We wanted to find the biaxial strain in the (001) plane at which Ni4B3 (C2/c) had a density of 7.404 g/cm³, give or take 0.020 g/cm³. For that we ran PBE in CP2K 2026.2. Only the settings -2, -1, 0, +1 and +2 % are admissible for the calculations.

Our first try was at -2 %, which came out at 7.557 g/cm³.

Since stretching a crystal usually lowers its density, and our value was too high, we went to -1 % next. It came out at 7.476 g/cm³.

The linear estimate from the last two runs put the target at about -0.1 %, so we went to 0 %, the nearest available setting. That gave 7.397 g/cm³.

That landed within the tolerance, which ended the search.